Target surface energy in films that contain zinc: a candidate search

Which of 13 films that contain zinc has a surface energy of 1.512 J/m², within 0.040 J/m²? This was determined by calculating the surface energy of one candidate at a time in the unnamed plane-wave code with r2SCAN+D3(BJ).

For each candidate, mean nearest-neighbour distance is already known from earlier calculations and is listed here:

```json
[
  {"candidate": "ZnP2(010)", "crystal structure": "Pna2_1", "film": "7.6 Å", "mean nearest-neighbour distance (Å)": 2.23},
  {"candidate": "Zn2SiO4(010)", "crystal structure": "Pbam", "film": "4.7 Å", "mean nearest-neighbour distance (Å)": 1.81},
  {"candidate": "ZnAlInO4(11-20)", "crystal structure": "R3m", "film": "8.2 Å", "mean nearest-neighbour distance (Å)": 1.90},
  {"candidate": "Zn2GeSnAs4(100)", "crystal structure": "I-4", "film": "14.4 Å", "mean nearest-neighbour distance (Å)": 2.44},
  {"candidate": "Zn2SeS(11-20)", "crystal structure": "P3m1", "film": "3.9 Å", "mean nearest-neighbour distance (Å)": 2.28},
  {"candidate": "ZnGeO3(10-11)", "crystal structure": "R-3", "film": "8.2 Å", "mean nearest-neighbour distance (Å)": 1.81},
  {"candidate": "MgZnHgTe3(100)", "crystal structure": "Imm2", "film": "11.2 Å", "mean nearest-neighbour distance (Å)": 2.69},
  {"candidate": "ZnCN2(110)", "crystal structure": "I-42d", "film": "12.4 Å", "mean nearest-neighbour distance (Å)": 1.40},
  {"candidate": "NaScZn4N4(100)", "crystal structure": "P2/m", "film": "5.8 Å", "mean nearest-neighbour distance (Å)": 2.05},
  {"candidate": "ZnO(110)", "crystal structure": "P4_2/mnm", "film": "5.9 Å", "mean nearest-neighbour distance (Å)": 1.87},
  {"candidate": "Zn4CdTe4Se(100)", "crystal structure": "Imm2", "film": "6.4 Å", "mean nearest-neighbour distance (Å)": 2.54},
  {"candidate": "InGaZnO4(11-20)", "crystal structure": "R3m", "film": "6.6 Å", "mean nearest-neighbour distance (Å)": 1.93},
  {"candidate": "MgZn2N2(10-11)", "crystal structure": "P-3m1", "film": "12.8 Å", "mean nearest-neighbour distance (Å)": 2.06}
]
```

Previous results on films that contain zinc were used as a guide. For these, a larger mean nearest-neighbour distance has mostly been accompanied by a lower surface energy.

MgZn2N2(10-11) was calculated first and gives 1.432 J/m². As the result is below the target, NaScZn4N4(100) was chosen next for its smaller mean nearest-neighbour distance (2.05 Å). This gives 1.058 J/m². With NaScZn4N4(100), the value moved away from the target, which the rule of thumb did not predict. Mean nearest-neighbour distance therefore does not account for everything, and more candidates are tried. To bring the result up, Zn2SiO4(010) was tried, having a smaller mean nearest-neighbour distance of 1.81 Å. It gives 1.473 J/m². The result lies within tolerance, so this is the crystal being searched for.